The task is to find the share of In replaced by Al at which Y2Sc3In3N8 (Pmm2) has a lattice parameter c of 13.0528 Å, within 0.0300 Å, using PET-OMat-S in UPET. Calculations are available only at 0, 33.3, 66.7 and 100 %.

A first run at 0 % yields 13.1803 Å. At the first setting, which lies at one end of those available, the value is too high. It follows that the next candidate is 33.3 %. This run gives 13.0377 Å. The result is within the tolerance, and no further run is needed. Interpolation between the runs puts exactly 13.0528 Å at about 29.8 %.